The minimum direct gap of crystals that contain titanium: a screening for a specified value

The question is which of 15 crystals that contain titanium has a minimum direct gap of 0.68 eV, within 0.06 eV. The minimum direct gap is calculated for one candidate at a time with PBEsol in GPAW 26.7.0. Earlier calculations provide the formation energy for every candidate. These values are given in the following table.

\begin{tabular}{lrr}
\hline
candidate & structure & formation energy (eV/atom) \\
\hline
ZrTi3O8 & P2/m & -3.16 \\
HfTiGe2O8 & Pmm2 & -2.33 \\
KScTi2O6 & P4/mmm & -2.82 \\
Ba4HfTi2SnO12 & Amm2 & -3.02 \\
NaScTi2O6 & Fm-3m & -2.74 \\
Hf2TiSiO8 & Cmm2 & -3.12 \\
Ca2ZrTiO6 & Fm-3m & -3.18 \\
PbTiO3 & cubic perovskite & -2.35 \\
CaTiO3 & cubic perovskite & -3.16 \\
TiRuBi2O6 & R-3 & -1.61 \\
Rb2Ti2Au2PN3 & Fmm2 & -0.42 \\
HfTiO4 & I4\_1/amd & -3.23 \\
SrCaTiSnO6 & P4mm & -2.71 \\
Ba3ZrTi2O9 & P4/mmm & -3.24 \\
BaTi2PbO6 & Pmm2 & -2.77 \\
\hline
\end{tabular}

Earlier results show a trend for crystals that contain titanium: those with a higher formation energy mostly have a smaller minimum direct gap. Candidates are chosen with this in mind. The search starts with BaTi2PbO6, for which the calculation gives 2.11 eV. To bring the result down, a candidate with a higher formation energy is needed. The next calculation is for TiRuBi2O6, with a formation energy of -1.61 eV/atom, and gives 0.65 eV. The result matches the target of 0.68 eV within the tolerance, so this crystal is the one sought, found after two runs.